# Picking out one of the crystals that contain silicon by its effective hole mass

Which of 9 crystals that contain silicon has an effective hole mass of 1.3 mₑ, within 0.1 mₑ? To find out, we calculate the effective hole mass with r2SCAN in VASP 6.6.1, one candidate at a time. For each candidate, the band gap is known from previous calculations. These values are collected here.

| candidate | band gap (eV) |
|---|---|
| Si9Ge (R3m) | 0.7 |
| Cu4SiGeS6 (P1) | 0.8 |
| Si5Ge6Sn (Cm) | 0.5 |
| Sr2SiGeO6 (P4/mmm) | 1.9 |
| Zr2Si3C5 (P3m1) | 1.1 |
| TiSi2GeO8 (P-1) | 2.2 |
| Si2GeSnO8 (P-1) | 3.3 |
| HfSiSn2O8 (C2/m) | 3.2 |
| Na2SrSiS4 (P-42c) | 2.7 |

Among crystals that contain silicon, earlier results show that the effective hole mass is mostly larger when the band gap is larger. This guided which candidate we tried.

We begin the search with HfSiSn2O8 and obtain an effective hole mass of 1.7 mₑ.

We need to bring the value down, so the next crystal should have a smaller band gap. We pick Na2SrSiS4 (2.7 eV) and get 1.3 mₑ.

This is the crystal we were looking for, so the search ends here after two runs.